### Selection of crystals of four elements by band gap

Which of 11 crystals of four elements has a band gap of 1.54 eV, within a tolerance of 0.10 eV? To answer this, the band gap is computed for each candidate in turn with LDA in CP2K 2026.2. The crystal structures used in these calculations had previously been relaxed with PBE. The mean atomic mass of each candidate is already known and is listed in the following table.

```json
[
  {"candidate": "GaInAsP (Pm)", "mean atomic mass (u)": 72.6},
  {"candidate": "Sc4ZrTi2O12 (R-3)", "mean atomic mass (u)": 29.4},
  {"candidate": "LaAl2SbO6 (R32)", "mean atomic mass (u)": 41.1},
  {"candidate": "Si2SnCO8 (C2)", "mean atomic mass (u)": 26.2},
  {"candidate": "AlFeBi2O6 (R3)", "mean atomic mass (u)": 59.7},
  {"candidate": "Zn2Cd3SnO6 (P3m1)", "mean atomic mass (u)": 56.9},
  {"candidate": "ZnHg2Te2S (P3m1)", "mean atomic mass (u)": 125.6},
  {"candidate": "YZnAsO (P4/nmm)", "mean atomic mass (u)": 61.3},
  {"candidate": "MgPbSeS (R3m)", "mean atomic mass (u)": 85.6},
  {"candidate": "CsYTi2O6 (P4/mmm)", "mean atomic mass (u)": 41.4},
  {"candidate": "AlGa3InSb5 (R3m)", "mean atomic mass (u)": 96.0}
]
```

For crystals of four elements, the band gap has been found in most cases to decrease as the mean atomic mass increases, which informs the selection of the next candidate.

The first candidate is AlGa3InSb5, and its band gap comes out at 0.00 eV. Since the value falls short of the target, the search turns to a crystal with a lower mean atomic mass, namely AlFeBi2O6 (59.7 u). The result is 0.99 eV. A linear estimate based on the last two calculations gives a mean atomic mass of approximately 39.5 u. The search continues with LaAl2SbO6, whose mean atomic mass of 41.1 u is the nearest available, and obtains 1.56 eV. With this value the search is complete, as this crystal meets the requirement.